Goal: a strain normal to the plane of 2.187 % (tolerance 0.200 %) for LiHO (P4/nmm), by adjusting the biaxial strain in the (001) plane. Method: r2SCAN+D3(BJ) in VASP 6.6.1. My runs are restricted to a fixed set of settings, namely -2, -1, +1 and +2 %.

At +2 %, the first result was -2.592 %. At this point the result is too low. I know that a crystal that is stretched in a plane usually gets thinner across it, so the next setting to try is +1 %. It gave -0.821 %. The linear estimate from the two latest runs is -0.7 %. Taking the nearest setting, -1 %, I obtained 1.113 %. From a straight line through the last two runs I expected the target near -2.1 %. The run at -2 %, the nearest setting, gave 2.270 %. The result lies within the tolerance of the target, so no further runs are needed.